### Finding a wanted minimum direct gap among crystals of space group Pm that contain nitrogen

The aim is to find, among 13 crystals of space group Pm that contain nitrogen, a crystal whose minimum direct gap is 1.42 eV within 0.09 eV. We use PBE in Quantum ESPRESSO and calculate one candidate at a time.

The table below lists the volume per atom of each candidate, taken from earlier calculations.

| candidate | volume per atom (Å³) |
|---|---|
| Ge5SnN8 | 13.429 |
| YScAl2N4 | 13.488 |
| ZrSi4GeN8 | 12.032 |
| Na2H2NCl | 14.102 |
| La2Y2N3F3 | 17.290 |
| GeSn2N4 | 15.402 |
| SiGe3Sn2N8 | 13.630 |
| Hf3Si3N8 | 13.528 |
| GeSn5N8 | 16.301 |
| YGa3N4 | 13.300 |
| HfGe5N8 | 13.470 |
| AlIn2AsN4 | 14.649 |
| AlGaB2N4 | 8.561 |

Earlier results for crystals of space group Pm that contain nitrogen show that those with a larger volume per atom mostly have a smaller minimum direct gap. This guides the choice of candidates.

We start with GeSn5N8, which gives 0.16 eV. That falls short. A crystal with a smaller volume per atom is next, namely SiGe3Sn2N8 at 13.630 Å³, giving 1.23 eV. A straight line through the last two results puts the target at a volume per atom of about 13.156 Å³. Of the crystals left, YGa3N4 comes nearest, at 13.300 Å³, and gives 1.46 eV. This crystal meets the target of 1.42 eV, so the search stops after three runs.